The aim is to find the biaxial strain in the (0001) plane at which the mean nearest-neighbour distance of Hf2SeS3 (P3m1) reaches 2.536 Å, within 0.002 Å. This is determined by calculations with PBE+D3(BJ) in VASP. Runs can be performed at -3, -1.5, 0, +1.5 and +3 %, and at no other setting.

At 0 %, the first run yields 2.557 Å. It is known that stretching a crystal usually moves its atoms apart. As the value was too high, the search moved to −1.5 %, and the result was 2.546 Å. Linear estimation from the last two runs places the target near −2.9 %. The closest available setting, −3 %, gives 2.535 Å. This is within the tolerance, and the search was stopped after three runs.